The task is to find which of 13 crystals that contain nitrogen has a band gap of 0.44 eV, within 0.10 eV. We shall calculate the band gap with PBE in GPAW, taking one candidate after another. Note for beginners: the structures were not relaxed with the same method. That step was done beforehand with PBEsol. Before we start, here is the mean atomic mass of each candidate, which is known in advance.

```
candidate	structure	mean atomic mass (u)
Hf3Ge3N8	Imm2	61.8
ZrTaNb2N4	Pmm2	64.3
ScAlN2	C2/m	25.0
Li3N	P6/mmm	8.7
HfMo2N3	P-3m1	68.7
Al4Ga4PN7	Cm	32.2
WMoN2	Cc	77.0
ScAl3Ga2N6	Cm	29.1
ScN	P6_3/mmc	29.5
ZrMo5N6	P-3m1	54.6
HfTiN2	P-6m2	63.6
ZnSnN2	R-3m	53.0
ScAl2N3	P6_3mc	23.5
```

We can use earlier results for crystals that contain nitrogen here: those with a higher mean atomic mass mostly have a smaller band gap, so this guides the choice.

The first candidate is Al4Ga4PN7. Its band gap comes out as 0.00 eV.

Too low. Following the rule of thumb, we move to a lower mean atomic mass and try ScAl2N3 (23.5 u), which gives 3.25 eV.

A linear estimate from the last two results suggests a mean atomic mass of about 31.0 u. Among those left, ScN is nearest at 29.5 u. Its result is 0.43 eV.

This lies within the tolerance, so we have found our crystal after three runs.